The search covers 11 crystals of two elements. Density is calculated successively with r2SCAN in VASP until a value within 0.400 g/cm³ of 3.706 g/cm³ is found. The candidates and their known mean atomic mass:

```
candidate,mean atomic mass (u)
Nb3Ga (Cu3Au type),87.1
PbCl2 (fluorite),92.7
Si2Sn (Cm),58.3
PbCl2 (rutile),92.7
NiSe (NiAs type),68.8
InPd (P-3m1),110.6
Nb3Cu4 (I4/mmm),76.1
InAu2 (P6_3/mmc),169.6
RhIr (Pmm2),147.6
Si3Sn (Cmcm),50.7
Hg3Sb (Fm-3m),180.9
```

For crystals of two elements, earlier results indicate that the density is mostly higher where the mean atomic mass is higher. Candidates are selected accordingly.

1. The first candidate is InPd. Its density is 9.354 g/cm³.
2. Too high. Next candidate with a lower mean atomic mass: Si2Sn (58.3 u), result 3.916 g/cm³.

The crystal sought has been found, after two runs.